Out of 9 films with (100) faces, I wanted one whose ionisation energy came to 6.6 eV within 0.1 eV. I ran HSE06@PBE calculations in GPAW, one candidate after another. The crystal structures had been relaxed with r2SCAN before these calculations.

The band gap of each candidate was already known from earlier calculations:

| candidate | crystal structure | film | band gap (eV) |
|---|---|---|---|
| Cd2SeS(100) | Pmn2_1 | 6.4 Å | 2.4 |
| ZrHfS4(100) | I-4m2 | 5.1 Å | 2.4 |
| GaAlAs2(100) | Pmn2_1 | 8.0 Å | 1.7 |
| SnO2(100) | rutile | 12.1 Å | 3.0 |
| Ga5P4N(100) | Imm2 | 5.6 Å | 1.4 |
| BaZrS3(100) | Pnma | 7.1 Å | 2.8 |
| Al2BAsP2(100) | I-4m2 | 3.6 Å | 2.5 |
| Cd6TeS5(100) | C2 | 18.9 Å | 1.9 |
| Zn3TeSeS(100) | Imm2 | 6.1 Å | 2.4 |

Earlier results for films with (100) faces showed that those with a larger band gap mostly had a higher ionisation energy, so I used that to guide the choice.

My first pick was Cd2SeS(100), with a result of 6.4 eV.

Since the value was too low, I went for Al2BAsP2(100), with a larger band gap of 2.5 eV. It came out at 5.6 eV.

The step to Al2BAsP2(100) led away from the target, against expectation, so the band gap did not tell the whole story. The search continued. Since the value was too low, I went for SnO2(100), with a larger band gap of 3.0 eV. It came out at 9.3 eV.

The result was above the target, so the next candidate needed a smaller band gap. I chose BaZrS3(100) (2.8 eV), which gave 6.6 eV.

The result was within the tolerance, so the search among the crystals ended here after four runs.